Among 13 crystals of space group Cmmm, we look for one with a longitudinal speed of sound of 9.12 km/s, within 0.20 km/s. The longitudinal speed of sound is calculated with PBE using CP2K, for one candidate after another. For each candidate, the volume per atom is known from earlier calculations:

<table>
<tr><th>candidate</th><th>volume per atom (Å³)</th></tr>
<tr><td>W2MoO9</td><td>15.170</td></tr>
<tr><td>HfSiO4</td><td>10.287</td></tr>
<tr><td>YTaO4</td><td>13.376</td></tr>
<tr><td>TaCo2Mo</td><td>13.522</td></tr>
<tr><td>WMo</td><td>15.972</td></tr>
<tr><td>SiGeO4</td><td>8.930</td></tr>
<tr><td>LuTaO4</td><td>12.970</td></tr>
<tr><td>ZrGeO4</td><td>11.629</td></tr>
<tr><td>BaCa2Ti3O9</td><td>12.248</td></tr>
<tr><td>ReW</td><td>15.463</td></tr>
<tr><td>TaW</td><td>16.906</td></tr>
<tr><td>Ti2AlGa</td><td>16.011</td></tr>
<tr><td>TiSiO4</td><td>9.364</td></tr>
</table>

Since earlier results for crystals of space group Cmmm show that a larger volume per atom mostly goes with a lower longitudinal speed of sound, we can use the volume per atom to guide the choice.

We begin with LuTaO4. Its longitudinal speed of sound comes out as 5.79 km/s. Below the target: a smaller volume per atom is needed, and SiGeO4, at 8.930 Å³, gives 9.24 km/s. This crystal therefore meets the target, and the search stops after two runs.